### Pressure as a control on the lattice parameter a of ScNbO4 (P-4m2)

Calculations with rSCAN in VASP serve to locate the pressure at which ScNbO4 (P-4m2) reaches a lattice parameter a of 3.45 Å, within 0.01 Å. Only the settings 0, 3, 6 and 9 GPa were available for the runs.

The first run, at 0 GPa, gives 3.49 Å.

With the value too high, the choice of the next setting follows from the fact that pressure usually shortens the lattice parameters. It is 3 GPa, with a result of 3.48 Å.

That step was in the right direction yet too small. Going further, to 9 GPa, gives 3.45 Å.

With this value inside the tolerance, the search stops after three runs.